# Setting the formation energy of SnO2 (Pbcn) through the share of O replaced by S

Here is the question. At which share of O replaced by S does the formation energy of SnO2 (Pbcn) reach -0.68 eV/atom, within 0.04 eV/atom? We answer it with PBE calculations in CP2K 2026.2. There are runs at 0, 37.5, 50, 87.5 and 100 %. Those are the only settings we can use.

The search begins at 100 %, which gives -0.14 eV/atom. With the extreme setting yielding an excessive value in the first run, the remaining candidates all lie on a single side. The subsequent calculation at 87.5 % returns -0.25 eV/atom. Draw a straight line through the last two runs. It hits the target at about 39 %. The nearest setting we can use is 37.5 %, and it gives -0.78 eV/atom. Use the last two points for a linear estimate. That gives about 47 %. The available setting nearest to it is 50 %, with -0.60 eV/atom. The target -0.68 eV/atom is between two neighbouring settings, 37.5 % and 50 %. Each result is outside the tolerance. The closer of the two is 50 %, which gives -0.60 eV/atom. If we connect the two results with a straight line, it reaches the target at about 44 %.

All the runs are collected in the table that follows. The order is the order in which they were made.

```
share replaced (%)  formation energy (eV/atom)
100                                      -0.14
87.5                                     -0.25
37.5                                     -0.78
50                                       -0.60
```